Our aim was to tune the biaxial strain in the (110) plane until the density of PdSe2 (Pa-3) came within 0.01 g/cm³ of 7.58 g/cm³. All runs were done in UPET with PET-OMAD-S. Our choice was restricted to the settings we could actually run, which were -1.5, -0.75, 0, +0.75 and +1.5 %.

The run at −1.5 % comes out at 7.62 g/cm³. Our current value is too high. From physics we expect that stretching a crystal usually lowers its density. Following that, we chose −0.75 %, and it gave 7.58 g/cm³. That lies within the tolerance of the target, so no more runs are needed.